# Step by step: screening crystals of space group P4/mmm for their mean nearest-neighbour distance

Our question: among 10 crystals of space group P4/mmm, which one has a mean nearest-neighbour distance of 3.178 Å, to within 0.050 Å? Each candidate is calculated separately with PBE in CP2K. The table below gives the mean atomic mass of each candidate, which we know beforehand.

| candidate | mean atomic mass (u) |
|---|---|
| MgNiH2 | 21.25 |
| Ca3BN3 | 24.72 |
| ZrTaGe2 | 104.36 |
| NbAlC2 | 35.98 |
| BaSrZr2O6 | 50.34 |
| Sr2NbGaO6 | 43.39 |
| Ba2SbI | 130.83 |
| AlCu3 | 54.41 |
| CsPbICl2 | 107.58 |
| Al4Ni3Pt | 59.89 |

For crystals of space group P4/mmm, earlier results suggest that a higher mean atomic mass usually goes with a larger mean nearest-neighbour distance. This helps us decide which candidate to try.

To begin, we take Al4Ni3Pt, which gives 2.533 Å. We are below the target, so we go to ZrTaGe2, whose mean atomic mass of 104.36 u is higher. This gives 2.675 Å. Since the value falls short, we look for a higher mean atomic mass. Ba2SbI has 130.83 u, and its result is 3.517 Å. From a linear estimate through the last two points, the target lay near a mean atomic mass of 120.17 u. The nearest candidate left was CsPbICl2, with 107.58 u. Its result was 3.197 Å. This is within the tolerance of the target, so this crystal is the one we were looking for.